For Hf4CoIr3Sb4 (P-43m), I'm looking for the strain along [111] under uniaxial stress that gives a volume per atom of 20.74 Å³ ± 0.02 Å³, using MACE-MPA-0 in MACE. For this check, the available settings are -3, -1.5, 0, +1.5 and +3 %, so the answer has to come from one of those.

First run at 0 %: 20.51 Å³. The value so far is too low. Since stretching a crystal usually gives it more volume, the next run goes to +1.5 %, which gives 20.62 Å³. The last two runs, joined by a straight line, hit the target at roughly +3.1 %. +3 % is the nearest setting I can use, and it gives 20.74 Å³. Close enough to the target of 20.74 Å³. Done after three runs.